We seek the pressure that brings the volume per atom of NaMnPO4 (Pnma) to 11.71 Å³. The tolerance is 0.07 Å³. Calculations use MACE-MPA-0 in MACE. Calculations are available only at 0, 3, 6, 9 and 12 GPa.

The first run, at 12 GPa, gives 11.16 Å³. The value so far is too low. Since pressure lowers the volume per atom, the next run uses 6 GPa. It gives 11.74 Å³. This is within the tolerance of the target, so the search stops.